## Picking out one of the films that contain tellurium by its ionisation energy

Goal: find, among 9 films that contain tellurium, a crystal with an ionisation energy of 5.260 eV, within 0.030 eV. We run PBEsol in Quantum ESPRESSO on one candidate at a time.

From earlier calculations we already know the band gap for every candidate. The table lists them.

```
candidate         crystal structure                     film  band gap (eV)
Cd5Te4S(11-20)                  R3m                    9.0 Å           1.38
Zn4TeSe2S(11-20)               P3m1                   10.0 Å           1.67
ZnCdTe2(11-20)                  R3m                    6.6 Å           1.52
Ge2TeSe(11-20)                  R3m                    4.0 Å           0.57
GaAgTe2(110)                  I-42d                    6.7 Å           0.78
CaMgTe2(110)                      –   9 Å, Mg at the surface           0.92
MgZn2CdTe4(010)                  Cm                    6.6 Å           1.66
SnPb4Te5(11-20)                R-3m                    9.1 Å           0.69
Zn3Te2Se(10-10)                   –  11 Å, Se at the surface           1.52
```

Looking at earlier results for films that contain tellurium, we see that a larger band gap usually comes with a higher ionisation energy. That tells us where to look.

Our first calculation is for MgZn2CdTe4(010), and it gives 5.325 eV.

Too high. Next is ZnCdTe2(11-20), whose band gap is smaller at 1.52 eV, and it gives 5.230 eV.

This one meets the target of 5.260 eV within the tolerance, which makes it the crystal we were after.